For BaSrTi2O6 (I4mm), the biaxial strain in the (001) plane is varied until the band gap comes to 3.887 eV within 0.010 eV. Method: GLLB-SC, program: GPAW. Relaxation of the structures had been done with r2SCAN in advance. Runs are possible only at the following settings: -2.4, -1.2, 0, +1.2 and +2.4 %.

Run 1, at 0 %: 3.836 eV. Result too low. A second setting, +2.4 %, is tested to fix the direction. It gives 3.661 eV. A straight line through the last two runs reaches the target at about -0.7 %. The nearest available setting, -1.2 %, gives 3.890 eV. The result lies within the tolerance of the target, so the search was ended after three runs.